Runs with PET-OMat-S in UPET were made to find the biaxial strain in the (11-20) plane at which Ga7Sb3P4 (R3m) had a mean nearest-neighbour distance of 2.4740 Å, within 0.0020 Å. The set of settings at which runs could be made was restricted to -1.5, -0.75, 0, +0.75 and +1.5 %.

A first calculation was made at 0 %. The result was 2.4565 Å. The current value was too low, and stretching a crystal usually moves its atoms apart. Accordingly, +0.75 % was chosen as the next setting. Its run gave 2.4650 Å. The last two runs, joined by a straight line, pointed to about +1.54 %. At +1.5 %, the closest available setting, the result was 2.4739 Å. This was within the tolerance of the target, and the search ended after three runs.